**Finding the biaxial strain in the (001) plane that gives GaInS3 (C2/m) the wanted minimum direct gap**

At which biaxial strain in the (001) plane does the minimum direct gap of GaInS3 (C2/m) reach 0.73 eV, within 0.01 eV? I answer this question with PBEsol calculations in GPAW. For this question, I am limited to -0.5, 0, +0.5 and +1 %.

The first run, at 0 %, gives 0.77 eV. The value is too high. With only one run I cannot tell in which direction to move, so I try -0.5 % next and obtain 0.82 eV. From the last two runs, a straight line suggests about +0.40 %. I take +0.5 %, the nearest available setting, which gives 0.71 eV. No setting meets the tolerance. The target of 0.73 eV lies between the results for 0 % and +0.5 %, which are neighbours, but neither is close enough. The closest is +0.5 %, with 0.71 eV. A straight line between the two results reaches the target at about +0.33 %.